The goal is to find which of 12 crystals that contain niobium has a density of states near the Fermi level of 1.37 states/eV per atom, within 0.03 states/eV per atom. The density of states near the Fermi level is calculated with PBE in CP2K, one candidate at a time. For each candidate, the volume per atom is already known from earlier work. The table shows these values.

```
candidate              volume per atom (Å³)
LaNbC2 (P4/mmm)                        15.0
Nb3Te5Se (Cm)                          25.9
NbAlN2 (P-3m1)                          9.8
NbN (wurtzite)                         13.3
KNbCuN2 (P-4m2)                        17.6
HfNb2VN4 (P2/m)                        10.5
NbMo4 (R-3m)                           16.8
HfTiNb2N4 (P2/m)                       10.7
HfNbWN3 (Imm2)                         10.9
NbPtSi (half-Heusler)                  18.2
TiNb2Re (P2/m)                         16.7
TiTa2NbC4 (Cmmm)                       10.9
```

The choice of candidate follows earlier results. For crystals that contain niobium, the volume per atom and the density of states near the Fermi level mostly rise together.

For the first run, I chose NbN. Its calculated density of states near the Fermi level is 0.31 states/eV per atom. The value lies below the target. A crystal with a larger volume per atom is therefore next. This is NbPtSi, at 18.2 Å³. The result is 1.38 states/eV per atom. The result lies within the tolerance. This crystal is the answer, found after two runs.